Among 9 crystals that contain silver, one with a formation energy of -0.64 eV/atom (tolerance 0.07 eV/atom) is sought. Candidates are calculated one by one using HSE06 in VASP.

The table below gives the mean atomic mass of every candidate, known in advance.

| candidate | mean atomic mass (u) |
|---|---|
| ScAgO2 (R-3m) | 46 |
| LiTa2AgO6 (R3) | 57 |
| LaAlAg2O4 (C2/m) | 56 |
| GaAgO2 (P6_3/mmc) | 52 |
| Cd2Cu3AgI8 (C2) | 110 |
| Zn4AlGaAg2Se8 (Amm2) | 75 |
| ScAgSeS (R3m) | 66 |
| InCdAgSe3 (Cm) | 95 |
| TaCuAg2Te4 (P-42m) | 121 |

Guiding rule, from earlier results for crystals that contain silver: the mean atomic mass and the formation energy mostly rise together, so a higher mean atomic mass points to a higher formation energy.

1. Starting with GaAgO2, the calculated formation energy is -1.32 eV/atom.
2. Since the result is below target, Zn4AlGaAg2Se8 is chosen for its higher mean atomic mass of 75 u. It gives -0.77 eV/atom.
3. Too low. Moving to a higher mean atomic mass, InCdAgSe3 (95 u) is calculated and yields -0.60 eV/atom.

The value agrees with -0.64 eV/atom within tolerance, which identifies this crystal as the one being searched for.